### Finding the biaxial strain in the (001) plane that gives InCuAgIr (Pmmm) a chosen volume per atom

We asked at which biaxial strain in the (001) plane the volume per atom of InCuAgIr (Pmmm) reaches 15.207 Å³, to within 0.020 Å³, and answered this with PBEsol calculations in Quantum ESPRESSO 7.5. Only the settings -2.25, -1.5, -0.75 and 0 % are accessible in these calculations.

The search begins at 0 %, with a result of 15.310 Å³.
At this point the value is too high. It is known that stretching a crystal usually gives it more volume. Following this, we chose -0.75 %, which gives 15.206 Å³.
This value is close enough to the target of 15.207 Å³, and no further runs are needed.
An interpolation between the runs places the exact target of 15.207 Å³ at about -0.743 %.